Identifying a crystal with a chosen minimum direct gap among crystals of space group R3m

Which of 10 crystals of space group R3m has a minimum direct gap of 0.457 eV, within 0.060 eV? We calculate the minimum direct gap one candidate at a time with r2SCAN in the unnamed plane-wave code. For all candidates, the mean atomic mass is available beforehand:

| candidate | mean atomic mass (u) |
|---|---|
| Zn5Te2Se2S | 77.21 |
| Al4GaAs4P | 50.83 |
| Al3In2AsP4 | 50.94 |
| ZnInAsSe | 83.52 |
| AlInP2 | 50.94 |
| Pb5Te2Se2S | 148.12 |
| AlGa4Sb5 | 91.47 |
| ZrSnSe3 | 89.37 |
| V2MnCoBi2 | 105.62 |
| Al7Sb2As4P | 54.50 |

Among crystals of space group R3m, previous calculations indicate that those with a higher mean atomic mass tend to have a smaller minimum direct gap. The search uses this trend. The search begins with AlGa4Sb5. Its calculated minimum direct gap is 0.539 eV. The result exceeds the target. We turn to V2MnCoBi2, whose mean atomic mass is higher at 105.62 u, and obtain 0.460 eV. The search concludes with this crystal, which matches the target.